Using UPET with PET-OMat-S, the search determines the biaxial strain in the (111) plane at which the strain normal to the plane of SiC (zinc blende) equals 0.221 %, within a tolerance of 0.040 %. Calculations are limited to a fixed set of settings, namely -2, -1, +1 and +2 %.

Starting at −2 %, the workflow obtains 0.469 %.

The latest result is too high. The next setting is taken from the side indicated by the fact that a crystal that is stretched in a plane usually gets thinner across it, so the search proceeds to −1 %, where the value is 0.229 %.

The result is within the tolerance, so the workflow accepts it and stops the search.